I searched for the pressure at which the lattice parameter c of NiRuSi4 (R-3m) is 19.21 Å, give or take 0.01 Å, using MACE-MPA-0 in MACE. The setup allows runs at 0, 3, 6 and 9 GPa, but not at any other setting.

The run at 0 GPa came first, with 19.32 Å. With the current value too high, and given that pressure usually shortens the lattice parameters, the sensible next step was 6 GPa. It produced 19.21 Å. With that, the target of 19.21 Å is met within the tolerance, and the search is done.